Thickness of a film with (001) faces and the work function of Al2Co (I4/mmm)

At which thickness of a film with (001) faces does the work function of Al2Co (I4/mmm) reach 3.87 eV, within 0.04 eV? Calculations with PBEsol in Quantum ESPRESSO answer this. We can compute results at 4.1, 8.3, 12.4 and 16.6 Å, and at no other setting.

A first run at 8.3 Å gives 3.38 eV.
This value is too low. With only one run, the direction is open. A second run at 4.1 Å gives 3.88 eV.
This meets the target of 3.87 eV within the tolerance. The search ends after two runs.